We want a minimum optical phonon frequency of 92.87 cm⁻¹ for Ti2AlC (P6_3/mmc), within 0.50 cm⁻¹. The setting to change is the pressure. All runs are PET-OMat-S calculations in UPET 0.3.1. We can only run the calculation at 0, 3, 6, 9 and 12 GPa. No other settings are available.

At 6 GPa, the first run gives 97.93 cm⁻¹. This lies above the target. A second run at 0 GPa shows the direction. It gives 92.76 cm⁻¹. This meets the target. The search is over after two runs.